The task is to pick, from 16 crystals that contain nickel, a crystal whose elastic constant C44 is 86 GPa, within 3 GPa. The elastic constant C44 is computed with LDA in CP2K 2026.2, one candidate after another.

The table below lists the formation energy of each candidate, as known from earlier calculations.

<table>
<tr><th>candidate</th><th>formation energy (eV/atom)</th></tr>
<tr><td>Ni2Sn (P6_3/mmc)</td><td>-0.0888</td></tr>
<tr><td>NiCu2Hg (P4/mmm)</td><td>0.0608</td></tr>
<tr><td>Al2GaNi2 (P3m1)</td><td>-0.5964</td></tr>
<tr><td>TiNiGe (half-Heusler)</td><td>-0.7410</td></tr>
<tr><td>NiS (rock salt)</td><td>-0.3996</td></tr>
<tr><td>NiO (R-3m)</td><td>-0.7949</td></tr>
<tr><td>CoNiGe4 (R-3m)</td><td>-0.1492</td></tr>
<tr><td>Co2NiTe4 (spinel)</td><td>-0.1404</td></tr>
<tr><td>ZrNi3 (Cu3Au type)</td><td>-0.4673</td></tr>
<tr><td>Al2Ni (antifluorite)</td><td>-0.4545</td></tr>
<tr><td>AlNi (CsCl type)</td><td>-0.6961</td></tr>
<tr><td>TiNiSi (half-Heusler)</td><td>-0.8240</td></tr>
<tr><td>NiTe2 (Pa-3)</td><td>-0.1184</td></tr>
<tr><td>NiSi2 (fluorite)</td><td>-0.3856</td></tr>
<tr><td>NiSe (rock salt)</td><td>-0.1195</td></tr>
<tr><td>InNiSb (half-Heusler)</td><td>-0.1300</td></tr>
</table>

Earlier results for crystals that contain nickel suggest that a higher formation energy usually goes with a lower elastic constant C44, and we use that to guide the choice.

1. First up is Al2Ni, and its elastic constant C44 is 55 GPa.
2. Too low, so the next choice is AlNi, whose formation energy is lower at -0.6961 eV/atom. The result is 135 GPa.
3. From a straight line through the two most recent results, the target should sit at a formation energy of about -0.5481 eV/atom. The best match left is Al2GaNi2 at -0.5964 eV/atom, giving 88 GPa.

So this is the one, and the search ends after three runs.